## Which of the crystals that contain nitrogen meets the minimum direct gap requirement

Among 13 crystals that contain nitrogen, the task is to find one with a minimum direct gap of 1.36 eV, within 0.10 eV. The minimum direct gap is calculated with RPBE in GPAW 26.7.0, one candidate at a time. The crystal structures had been relaxed with PBE before these calculations were run.

Below is a table of the candidates and their known mean atomic mass.

| candidate | structure | mean atomic mass (u) |
|---|---|---|
| Al3Ga2BN6 | P3m1 | 26 |
| Zr3Si3N8 | R3 | 34 |
| AlB5N6 | P31m | 14 |
| V3Al3N8 | R-3m | 25 |
| Zr3Sn3N8 | R3 | 53 |
| AlN | wurtzite | 20 |
| GaAlN2 | P3m1 | 31 |
| Al3Ga2InN6 | Cm | 35 |
| GaIn2BN4 | Pm | 46 |
| YAl2GaN4 | Cmmm | 34 |
| Li6NCl3 | I4/m | 16 |
| ScAlN2 | C2/m | 25 |
| Zr3Ge3N8 | R3 | 43 |

Among crystals that contain nitrogen, a higher mean atomic mass has mostly gone together with a smaller minimum direct gap in earlier results, and the search uses this to choose the next candidate.

First, Al3Ga2InN6 is calculated, giving 2.02 eV.

That is too high. A candidate with a higher mean atomic mass is needed, so Zr3Ge3N8 (43 u) comes next and gives 1.34 eV.

This crystal meets the requirement, and the search ends here.